The question now is which of 13 crystals that contain selenium has a mean nearest-neighbour distance of 2.6499 Å, to within 0.0200 Å. I calculate the mean nearest-neighbour distance with rVV10 in VASP 6.6.1, one candidate at a time. For every candidate the mean atomic mass is known in advance, as the following table shows.

```
candidate           mean atomic mass (u)
SnPb3Se4 (C2/m)                    132.0
TiSeS (P3m1)                        53.0
InSe (P6_3mc)                       96.9
NbFeSe2S2 (P-6m2)                   61.8
ZrWTe2Se2 (P3m1)                   114.7
Ti3MoSe8 (P-6m2)                    72.6
ScGaGe2Se5 (P3m1)                   72.8
Pb2SeS (P4mm)                      131.4
ZrSnSeS3 (P3m1)                     64.2
TaFeTe2Se2 (P-6m2)                 108.3
Hg2SeS (P4/mmm)                    128.1
WSeS (P-6m2)                        98.3
WMo3Se8 (P-6m2)                     92.0
```

I rely on a pattern seen earlier for crystals that contain selenium: those with a higher mean atomic mass mostly show a larger mean nearest-neighbour distance. The first candidate is Hg2SeS. It gives 2.8756 Å. That is too high, so I turn to a crystal with a lower mean atomic mass: WMo3Se8, at 92.0 u. It gives 2.5754 Å. A linear estimate from the last two runs gives a mean atomic mass of about 101.0 u. The closest candidate still available is WSeS, at 98.3 u, and it comes out at 2.5123 Å. The rule of thumb does not hold for WSeS, whose result moved away from the target. Evidently the mean atomic mass is not everything. The search goes on. Since the value lies below the target, I choose a crystal with a higher mean atomic mass. This is ZrWTe2Se2 (114.7 u), which gives 2.7286 Å. From a linear estimate based on the last two results, the target should lie near a mean atomic mass of 108.7 u. The closest remaining candidate is TaFeTe2Se2 (108.3 u). It gives 2.6420 Å. The result lies within the tolerance of the target, which makes this the crystal I wanted.